# Adjustment of the biaxial strain in the (0001) plane to reach a chosen in-plane stress for TiAs (P6_3/mmc)

This workflow searches for the biaxial strain in the (0001) plane that brings the in-plane stress of TiAs (P6_3/mmc) to −2.57 GPa (tolerance 0.40 GPa). Each run is a PBE calculation in GPAW. The permitted settings are fixed at -2, -1, +1 and +2 %, and no other values can be requested.

At +1 %, the initial run yields 1.72 GPa. At this point the result is too high. It is known that more stretching needs more tensile stress, so the search moves to −1 %, obtaining −1.80 GPa. This moves towards the target without reaching it. Continuing in the same direction, −2 % gives −3.65 GPa. Neither −2 % nor −1 % gives a result within the tolerance, although the target of −2.57 GPa lies between their values and no setting exists between them. The best available is −1 % with −1.80 GPa. By straight-line interpolation, the target would be reached at about −1.4 %.